For HfTi3O8 (Immm), which share of Ti replaced by Sn brings the mean nearest-neighbour distance to 1.9679 Å? We accept a result within 0.0030 Å. Calculations are done with MACE-MPA-0+D3(BJ), using MACE 0.3.16. Runs are possible only at 0, 33.3, 66.7 and 100 %.

The first run is at 33.3 %. It gives 1.9757 Å.

Too high. With one point the direction is unclear. A second run at 0 % gives 1.9672 Å. That is close enough to 1.9679 Å. We stop here.